This search looks for the biaxial strain in the (001) plane at which the in-plane stress of Y3ScCu4 (Im-3m) equals −1.9 GPa, with a tolerance of 0.4 GPa. The calculations are done with r2SCAN in the unnamed plane-wave code. Only the settings -3, -1.5, +1.5 and +3 % can be computed.

The first run, at +3 %, gives 3.8 GPa. The current result is too high, and more stretching needs more tensile stress. This points to +1.5 % as the next setting. The run there gives 1.7 GPa. The last two runs, joined by a straight line, meet the target near −1.1 %. Of the available settings, −1.5 % is closest. It gives −1.7 GPa. With the target at −1.9 GPa, the result falls within the tolerance. The search therefore stops.